A bulk modulus of 39.71 GPa, within 9.00 GPa, is the target of this search among 10 crystals of three elements. For each candidate, the bulk modulus is obtained from a separate MACE-MPA-0 calculation in MACE 0.3.16. The following table lists the volume per atom of every candidate, as known from earlier calculations.

```
candidate  structure  volume per atom (Å³)
TaNb5C6          P-6                 12.45
CdPbSe2         R-3m                 26.65
InFeO3           R32                 11.94
TiVO4         P2_1/m                 16.96
Cs2PtH6        Fm-3m                 20.05
Al6CoNi        P-6m2                 14.01
Ga4Co3Ir       Im-3m                 12.69
Si2TeO3           C2                 19.03
V2CrFe       Heusler                 12.10
Co3Ni2Ru5       Cmmm                 12.43
```

In earlier results for crystals of three elements, the bulk modulus is mostly lower when the volume per atom is larger. The selection of candidates is based on this. The first candidate is Ga4Co3Ir, for which a bulk modulus of 187.84 GPa is obtained. The last result exceeds the target. A candidate with a larger volume per atom is therefore calculated: Cs2PtH6 (20.05 Å³), which yields 17.99 GPa. A linear estimate from the last two results places the target near a volume per atom of 19.11 Å³. The closest remaining candidate is Si2TeO3, at 19.03 Å³, which yields 33.46 GPa. The search ends here, since this crystal reaches the target of 39.71 GPa within the tolerance after three runs.